The question is which of 13 crystals that contain antimony has a shear modulus of 17.8 GPa, within 1.0 GPa. We calculate the shear modulus with SevenNet-l3i5 in SevenNet, one candidate at a time.

The table below lists the volume per atom for every candidate, taken from earlier calculations.

```
candidate        structure  volume per atom (Å³)
Y4SbAsS3             P-6m2                  26.7
Zn3GaNi3Sb            Amm2                  14.1
GaIn5Sb2As3P            Cm                  30.1
Sr4Sb2O             I4/mmm                  31.1
InCdSbSe               R3m                  33.6
Al2Ga2InSb2As3          Cm                  27.3
TiCrCoNiSb2            R3m                  17.2
Ti3Sn2Sb2             C2/m                  22.5
SbNO            I2_12_12_1                  20.5
Th5Sb3            P6_3/mcm                  29.9
Ga7SbAs2P4              Cm                  22.7
In2Ni6BiSb            Pmm2                  16.3
TaSbO5                  P1                  14.1
```

Among crystals that contain antimony, a larger volume per atom has mostly gone with a lower shear modulus in earlier results, so we can use the volume per atom as a guide.

The first candidate is GaIn5Sb2As3P, which gives 20.3 GPa.

Too high. We go to a larger volume per atom and take Sr4Sb2O, whose volume per atom is 31.1 Å³. That gives 18.4 GPa.

That meets the target: Sr4Sb2O gives 18.4 GPa, after two runs in total.